We look for the pressure that brings the lattice parameter a of Y (hcp) to 3.578 Å, with a tolerance of 0.008 Å. The calculations use PBE as implemented in CP2K 2026.2. Runs can be carried out at 0, 1.5, 3, 4.5 and 6 GPa but not in between or beyond these settings.

A first calculation at 0 GPa yields 3.657 Å. So far the value is too high. Since pressure usually shortens the lattice parameters, the next run moves to the side that this points to, with 3 GPa, and gives 3.573 Å. This is close enough to the target of 3.578 Å, within the tolerance, and the search ends after two runs.